Among 15 films with (11-20) faces, I searched for one whose electron affinity equals 4.542 eV to within 0.100 eV, using PBEsol calculations in GPAW, one candidate at a time. Each candidate's band gap was already available from earlier calculations. I list them here.

```
candidate          crystal structure                    film  band gap (eV)
ZnCdHgTe3(11-20)                P3m1                   9.0 Å          1.201
GaInBiSb(11-20)                  R3m                   9.1 Å          0.435
GeSn3C2(11-20)                  P3m1                   3.7 Å          0.599
Cs4CuRhC4(11-20)               P-3m1                   8.4 Å          0.621
InAgS2(11-20)                   P3m1                   6.1 Å          0.850
Pb2TeSe(11-20)                  R-3m                   4.4 Å          1.235
CdZnS2(11-20)                   P3m1                   3.9 Å          2.662
GaCuTeS(11-20)                   R3m                   6.0 Å          0.272
In2CS(11-20)                    P3m1                   5.7 Å          0.199
B4PN3(11-20)                    P3m1                   5.4 Å          1.013
CsK3Na2Br6(11-20)                  –  7 Å, Na at the surface          3.836
Sc2CS(11-20)                    P3m1                   5.6 Å          1.065
InAuSe2(11-20)                   R3m                   8.6 Å          1.021
BeGeAs2(11-20)                   R3m                   7.6 Å          0.205
AlBSbAs(11-20)                  P3m1                   3.8 Å          0.722
```

Among films with (11-20) faces, a larger band gap has mostly gone with a smaller electron affinity in earlier results, and I chose candidates accordingly.

The first candidate is Cs4CuRhC4(11-20), whose electron affinity comes out as 1.395 eV. Since the result falls short of the target, the next candidate has a smaller band gap. I took In2CS(11-20) (0.199 eV) and obtained 4.572 eV. With this result, the crystal meets the target value 4.542 eV, and no further candidates were needed.